At which share of Be replaced by Mg does the formation energy of Be5CdTe6 (P31m) reach -0.616 eV/atom? A deviation of 0.020 eV/atom is allowed. The runs use optPBE-vdW in VASP. The settings at which a calculation may be performed are restricted to 0, 20, 60, 80 and 100 %.

A first calculation at 20 % gives -0.438 eV/atom.

This is too high. One run does not show which way to go. So the second run is at 60 %. It gives -0.628 eV/atom. This is within the tolerance. The search ends here.